The aim of this part is to find the biaxial strain in the (001) plane at which the in-plane stress of VPd3 (I4/mmm) reaches -6.957 GPa, to within 0.600 GPa, using PET-OMat-S calculations in UPET 0.3.1. Only the settings -2.4, -1.2, +1.2 and +2.4 % were available for the runs.

A first run was made at -1.2 % and gave -3.066 GPa. Physics gives a clear hint here: more stretching needs more tensile stress. With the value too high, the next setting to try was -2.4 %, and it produced -6.676 GPa. That is within the tolerance, so this run concluded the search.